Using VASP with PBE, we search for the biaxial strain in the (001) plane at which the mean nearest-neighbour distance of La3TaO7 (Cmmm) equals 2.183 Å to within 0.001 Å. Keep in mind that runs are possible at -1, -0.5, 0, +0.5 and +1 % and at no other settings.

A first run at 0 % gives a value of 2.174 Å. The result is too low. Physics helps with the next choice here: stretching a crystal usually moves its atoms apart. Following this, we move to +0.5 %, which gives 2.178 Å.

Fitting a straight line to the last two points, we expect the target at roughly +1.12 %. The closest available choice, +1 %, yields 2.183 Å. This is within the tolerance, so the search ends here.